This search covers 10 crystals that contain ruthenium. The goal is a mean nearest-neighbour distance of 2.68 Å, within 0.03 Å. Each candidate is calculated in turn with LDA in VASP. The table below gives the known mean atomic mass of every candidate.

```
candidate	structure	mean atomic mass (u)
Co3RuSi8	Cmmm	41.9
RuWSi4	C2/m	66.2
Ti2RuWO8	Cm	42.4
Ru2N	R-3m	72.0
Ir3Ru3W2	P-6m2	155.9
TaAlAgRu	F-43m	104.2
Sc2Ru2AsP	P-6	66.3
BaRu2As2	I4/mmm	97.9
Ga2CoRu	P4/mmm	74.9
SrRu2O6	P-31m	42.9
```

Among crystals that contain ruthenium, a higher mean atomic mass usually goes with a larger mean nearest-neighbour distance. The search uses this to pick the next candidate.

The search starts with Ga2CoRu. The result is 2.49 Å. This lies below the target. Next is BaRu2As2, whose mean atomic mass is higher, at 97.9 u. Its result is 2.60 Å. From a straight line through the last two results, the mean atomic mass should be about 114.6 u. TaAlAgRu, with 104.2 u, is the nearest one left. It gives 2.70 Å. The result is within the tolerance of the target. This crystal is the answer, found after three runs.